**Tuning the band gap of WMoSe2S2 (Pm) by strain along [100] under uniaxial stress**

To find the strain along [100] under uniaxial stress at which WMoSe2S2 (Pm) has a band gap of 1.216 eV within 0.010 eV, runs at several settings are calculated with GFN1-xTB in tblite. Calculations are available only at 0, +1.5, +3 and +4.5 %.

Starting at 0 %, the result is 1.379 eV. The search began at the end of the range of settings, where the result came out too high. This leaves settings on one side only. With +1.5 % the calculation gives 1.312 eV. The last two runs, joined by a straight line, point to about +3.6 %. The nearest setting on offer is +3 %. It gives 1.222 eV. That is close enough to the target of 1.216 eV, and the search stops here.